A wanted electron affinity among films that contain oxygen

Task: among 11 films that contain oxygen, find one with an electron affinity of 4.3 eV, within 0.1 eV. I compute one candidate at a time, using PBE0@PBE in GPAW. The geometries come from an earlier PBEsol relaxation. Known band gaps of the candidates, from earlier calculations:

\begin{tabular}{lrrr}
\hline
candidate & crystal structure & film & band gap (eV) \\
\hline
LiAlO2(11-20) & R-3m & 5.6 Å & 5.9 \\
Zn2SeO(110) & – & 8 Å, O at the surface & 2.2 \\
HfO2(100) & P4\_2/nmc & 3.6 Å & 6.3 \\
MgZn3O4(010) & Cm & 6.5 Å & 4.3 \\
Al3GaO6(11-20) & R-3 & 9.7 Å & 5.7 \\
Ba2LaSbO6(010) & C2/m & 9.1 Å & 4.3 \\
Si2N2O(010) & Cmc2\_1 & 11.0 Å & 5.4 \\
CO2(0001) & P3\_121 & 7.7 Å & 8.4 \\
TaAlO4(010) & Pbcn & 5.6 Å & 7.1 \\
HfSnO4(010) & P2\_1/m & 6.9 Å & 5.3 \\
Si2Ge2PN3O2(100) & – & 10 Å, P at the surface & 3.7 \\
\hline
\end{tabular}

Among films that contain oxygen, a larger band gap has mostly gone with a smaller electron affinity in earlier results. This guides my choice.

1. I begin with MgZn3O4(010) and get an electron affinity of 3.5 eV.
2. That is below the target. Next is Zn2SeO(110), with a smaller band gap of 2.2 eV. Result: 4.3 eV.

This crystal fits, which ends the search.